**The maximum atomic spin moment of films with (110) faces that contain palladium: finding a suitable crystal**

In this exercise, the maximum atomic spin moment of 9 films with (110) faces that contain palladium is calculated candidate by candidate with PBE in SIESTA 5.4.2, until one is found at 3.4 μB within 0.1 μB. Earlier calculations provide the density of states near the Fermi level for every candidate. These values are collected below.

```
candidate      crystal structure                     film  DOS within 0.2 eV of the Fermi level (states/eV per atom)
MnCo2Pd(110)                P4mm                    7.8 Å                                                      0.859
Co3PdPt2(110)                  –  11 Å, Pd at the surface                                                      1.351
Co2PdPt(110)                Pmmm                    8.7 Å                                                      1.246
Fe2CoPd(110)              P4/mmm                    5.8 Å                                                      0.719
FePd3(110)                  Pmmm                    8.9 Å                                                      0.772
Fe2PdPt(110)              P4/mmm                    3.8 Å                                                      1.033
FeCo2Pd(110)                P4mm                    5.6 Å                                                      0.995
NiPdPt2(110)                Pmmm                    8.9 Å                                                      1.679
Ni2PdPt(110)                Pmmm                    4.3 Å                                                      1.829
```

Since earlier results for films with (110) faces that contain palladium show that a higher density of states near the Fermi level mostly accompanies a smaller maximum atomic spin moment, we let the density of states near the Fermi level guide the choice.

For Ni2PdPt(110), the first candidate, the maximum atomic spin moment is found to be 0.9 μB. This is too low, so a crystal with a lower density of states near the Fermi level is taken next: Fe2PdPt(110), with a density of states near the Fermi level of 1.033 states/eV per atom. It gives 3.2 μB. A linear estimate from the last two results places the target near a density of states near the Fermi level of 0.964 states/eV per atom. The closest remaining candidate is FeCo2Pd(110), with 0.995 states/eV per atom. It yields 3.1 μB. The result for FeCo2Pd(110) does not follow the expected tendency, moving away from the target. We conclude that the density of states near the Fermi level is not all that counts and carry on. Since the value is too low, the next candidate should have a lower density of states near the Fermi level. We choose FePd3(110) (0.772 states/eV per atom), which gives 3.4 μB. This meets the requirement, and the search is complete after four runs.